## Screening Debye temperatures of crystals of space group Cmmm

Search among 13 crystals of space group Cmmm for one with a Debye temperature of 324 K, with a tolerance of 20 K. The Debye temperature of each candidate is calculated in turn, with PET-OMAD-S in UPET.

The mean atomic mass of each candidate is already known and is listed below.

| candidate | mean atomic mass (u) |
|---|---|
| Al3Ag | 47.2 |
| ZrNb7N8 | 53.4 |
| SrCaCu4Si4 | 49.4 |
| TiMo | 71.9 |
| AuRh3 | 126.4 |
| ScAlGa2N4 | 33.4 |
| Si3GeO8 | 23.7 |
| LaYRu4Si4 | 74.4 |
| ZrHf2TiN4 | 69.0 |
| VWSi4 | 57.9 |
| Ca4ZnCdN4 | 39.4 |
| Zr3VC4 | 46.6 |
| Cs2InAgBr3Cl3 | 83.5 |

Among crystals of space group Cmmm, a higher mean atomic mass has mostly gone with a lower Debye temperature in earlier results, so the choice is made with that in mind.

For Zr3VC4, the first candidate, the calculated Debye temperature is 723 K.

Above target, so the next pick is Cs2InAgBr3Cl3, whose mean atomic mass, 83.5 u, is higher. Result: 162 K.

The linear estimate from the last two results is a mean atomic mass of about 72.8 u. Of the crystals left, TiMo, at 71.9 u, is nearest, and it gives 313 K.

This is the crystal we were looking for, so the search stops here.